Target lattice parameter a within crystals of space group Fm-3m that contain oxygen

Target: a lattice parameter a of 8.02 Å, within 0.03 Å, among 14 crystals of space group Fm-3m that contain oxygen. Candidates are run one by one with r2SCAN in GPAW 26.7.0. The table gives the known mean atomic mass for every candidate.

```
candidate  mean atomic mass (u)
LuYAl2O6                   41.4
Sr2ZrSnO6                  48.1
Mg2ZrSnO6                  35.5
Sr2HfTiO6                  49.8
Ba2MgMoO6                  49.1
Ca2CoWO6                   41.9
TaPb2BiO6                  90.0
Ca2ZrSnO6                  38.6
Ba2ZrSnO6                  58.1
CsLaTa2O6                  73.0
Ba2TaBiO6                  76.1
HfTiPb2O6                  73.7
SrTi2PbO6                  48.7
TaSn2BiO6                  72.3
```

The choice is guided by earlier results for crystals of space group Fm-3m that contain oxygen: where the mean atomic mass is higher, the lattice parameter a is mostly larger as well. First: CsLaTa2O6, with a lattice parameter a of 8.16 Å. That is too high, so a crystal with a lower mean atomic mass is next: Ba2ZrSnO6, at 58.1 u. It gives 8.33 Å. Against the rule of thumb, Ba2ZrSnO6 moved the result away from the target, so mean atomic mass alone does not decide. The search continues. Result too high. Moved to a lower mean atomic mass with Ca2CoWO6 (41.9 u): 7.79 Å. A straight line through the last two results puts the target at a mean atomic mass of about 48.8 u. Of those left, SrTi2PbO6 comes nearest (48.7 u) and gives 7.85 Å. Below the target. A higher mean atomic mass is tried with Sr2HfTiO6 (49.8 u), which gives 8.03 Å. This crystal is the one looked for, found after five runs.